I search for the strain along [11-20] under uniaxial stress at which the Fermi velocity of TaPbSe2 (P-6m2) comes to 4.998 ×10⁵ m/s, accepting a deviation of 0.005 ×10⁵ m/s. Each run is an LDA calculation in GPAW. Runs are only possible at -3, -2, -1 and 0 %.

I start at 0 %, which gives 5.094 ×10⁵ m/s. Starting from the extreme setting gave a value that is too high, so I move inward to -1 %. The result is 5.071 ×10⁵ m/s.

The last step went the right way but not far enough, so I go on to -3 %. It gives 5.001 ×10⁵ m/s. This is within the tolerance, so the search ends here after three runs.

Here is the full list of runs, kept in the order I ran them.

| strain (%) | mean Fermi velocity (×10⁵ m/s) |
|---|---|
| 0 | 5.094 |
| -1 | 5.071 |
| -3 | 5.001 |